**Target band gap of Ge3N4 (P6_3/m): scan in biaxial strain in the (0001) plane**

For Ge3N4 (P6_3/m), the biaxial strain in the (0001) plane is varied until the band gap is within 0.02 eV of 2.18 eV. All runs use PBE in SIESTA. All structures had been relaxed beforehand using PBEsol. No runs are provided outside the set -0.5, 0, +0.5 and +1 %.

Run 1: −0.5 %, result 2.28 eV. 0 % is run second. The first run used an extreme setting and gave too high a value, which leaves only settings on one side. The value for 0 % is 2.17 eV. The result matches 2.18 eV within the tolerance. The search ends after two runs.